### Finding a crystal with a chosen effective electron mass among sheets that contain phosphorus

Which of 8 sheets that contain phosphorus has an effective electron mass of 0.10 mₑ, within 0.02 mₑ? The effective electron mass is calculated with r2SCAN in VASP, one candidate at a time.

Values of band gap from prior calculations are available for all candidates:

\begin{tabular}{lr}
\hline
candidate & band gap (eV) \\
\hline
SiPH6F & 5.4 \\
Sn2AsPCl2 & 1.9 \\
Sn2PNCl2 & 1.0 \\
Sb2AsPS8 & 1.2 \\
Sn2SbPCl2 & 1.1 \\
Sn2BiPCl2 & 0.7 \\
Sb2AsPSe8 & 0.7 \\
PH6CF & 4.9 \\
\hline
\end{tabular}

For sheets that contain phosphorus, previous results indicate that the effective electron mass is mostly larger where the band gap is larger. Candidates are chosen accordingly.

For the first candidate, SiPH6F, the effective electron mass is found to be 0.49 mₑ. As the value is above the target, Sb2AsPS8 is tried next, having a smaller band gap (1.2 eV). It yields 0.56 mₑ. Against the rule of thumb, Sb2AsPS8 lies further from the target. Other factors besides the band gap evidently play a part, and the search goes on. As the value is above the target, Sn2BiPCl2 is tried next, having a smaller band gap (0.7 eV). It yields 0.11 mₑ. This crystal is the one sought, and the search ends here.